### Finding the biaxial strain in the (001) plane that gives Cs2TiCu2Se4 (P4_2/mcm) its target band gap

The question for Cs2TiCu2Se4 (P4_2/mcm) is at which biaxial strain in the (001) plane its band gap reaches 1.22 eV, within 0.01 eV. We answer it with LDA calculations in SIESTA 5.4.2. We did not relax the structures in this step. That had already been done with PBEsol. The settings available for runs are -3, -2, -1 and 0 %, and only those.

Our first run is at 0 %. It comes out at 1.39 eV. Run one was already at the end of the range, and the value was too high. That leaves one direction to go, so the next run used −2 %. Result: 1.27 eV.

A straight line through the last two runs reaches the target at about −2.8 %. The nearest available setting is −3 %, which gives 1.21 eV. That is inside the tolerance, so the search stops here after three runs.